**Volume per atom as a criterion for choosing among crystals that contain palladium**

The question considered here is which of 10 crystals that contain palladium has a volume per atom of 19.37 Å³, within 0.50 Å³. The volume per atom is calculated for one candidate at a time with PBEsol in VASP 6.6.1.

Known in advance for all candidates is the mean atomic mass, as listed here:

```
candidate,mean atomic mass (u)
Rb4PdPtC4 (P-3m1),69.1
Mn2CoNi12Pd (I4/mmm),61.2
InAu2Pd (Pmmm),153.8
MnFe2Ni7Pd2 (Pmm2),65.9
Cu3Ag7Pd2Sn4 (Pm),102.1
Y2Pd2BiSb (R3m),120.2
CoPdRuSi6 (I4mm),48.3
Pd3Pt5Se8 (P1),120.4
AuPd (P4/mmm),151.7
CoPdPt2Si4 (Pm),83.5
```

For crystals that contain palladium, previous results indicate that the volume per atom is mostly larger where the mean atomic mass is higher. The choice of the next candidate is based on this trend.

1. CoPdRuSi6 is calculated first and gives 14.28 Å³.
2. The value lies below the target. The search therefore turns to CoPdPt2Si4, whose mean atomic mass of 83.5 u is higher, and obtains 13.89 Å³.
3. This runs counter to the guiding tendency: CoPdPt2Si4 is further from the target than before. The mean atomic mass accounts for the result only in part, and the search continues. Being too low, this result points to a crystal with a higher mean atomic mass. The choice falls on Pd3Pt5Se8 (120.4 u), which yields 19.52 Å³.

This value agrees with the target of 19.37 Å³ within the tolerance, so this crystal is the one sought.